The question here is which of 10 crystals of space group R-3m that contain carbon has a mean nearest-neighbour distance of 2.496 Å, within 0.010 Å. The mean nearest-neighbour distance is calculated with MACE-MPA-0 in MACE 0.3.16, for one candidate at a time.

What is known in advance is the mean atomic mass of each candidate, set out below.

| candidate | mean atomic mass (u) |
|---|---|
| Zr4C3N | 51.9 |
| Ti4C3N | 30.2 |
| Al6P2C3 | 23.6 |
| Zr3VC2N2 | 47.1 |
| Gd2C | 108.8 |
| Al6C3O2 | 20.9 |
| Hf5Al2C3 | 98.2 |
| Hf2Nb2MoC5 | 69.9 |
| Hf4C3N | 95.5 |
| TaNbC2 | 74.5 |

For crystals of space group R-3m that contain carbon, earlier results suggest a simple guide: a higher mean atomic mass usually comes with a larger mean nearest-neighbour distance. The choice of candidates follows this rule.

A first calculation, for Al6P2C3, gives 2.095 Å. The value is below the target, and the next candidate is therefore Gd2C, whose mean atomic mass of 108.8 u is higher. Its result is 2.496 Å. That agrees with 2.496 Å within the tolerance, so this crystal is the one we were looking for.